This search concerned the share of Te replaced by Se needed for Li3TlTe3 (Pm-3m) to reach a transverse speed of sound of 2.17 km/s, within 0.03 km/s. The transverse speed of sound was calculated with PET-MAD-S 1.6, using UPET. The calculations were restricted to the settings 0, 33.3, 66.7 and 100 %, and no other values were accessible.

The first value obtained, at 33.3 %, was 1.80 km/s.

The value was too low. Since one run alone did not show which way to go, a second run followed at 100 %, giving 2.16 km/s.

The result lay within the tolerance of the target, so the search for 2.17 km/s was complete after two runs.